# Tuning the density of Cu3SbS4 (I-42m) by biaxial strain in the (100) plane

The question is: what biaxial strain in the (100) plane brings the density of Cu3SbS4 (I-42m) to 4.752 g/cm³, to within 0.010 g/cm³? The calculations use PBEsol in GPAW. For this question, the set of allowed settings is fixed: -3, -1.5, 0, +1.5 and +3 %.

At 0 %, the first run gives 4.796 g/cm³. At this point the result is too high. It is known that stretching a crystal usually lowers its density. Applying this, the next setting is +3 %, and the run gives 4.709 g/cm³. A linear estimate from the last two runs puts the target near +1.5 %. We use the closest available setting, +1.5 %. It gives 4.750 g/cm³. The result meets the target of 4.752 g/cm³ within the tolerance. The search stops here.